### Target density of CoCu3Au2 (P2/m): scan in biaxial strain in the (001) plane

At which biaxial strain in the (001) plane does CoCu3Au2 (P2/m) reach a density of 12.87 g/cm³, within 0.01 g/cm³? This is determined by calculations with PBE in VASP 6.6.1. The data set contains runs at -0.5, 0, +0.5 and +1 % and at no other settings.

Starting value: 12.78 g/cm³ at 0 %. The current value is too low. Since stretching a crystal usually lowers its density, the next setting is −0.5 %, which gives 12.86 g/cm³. That lies within the tolerance, so no further runs are made.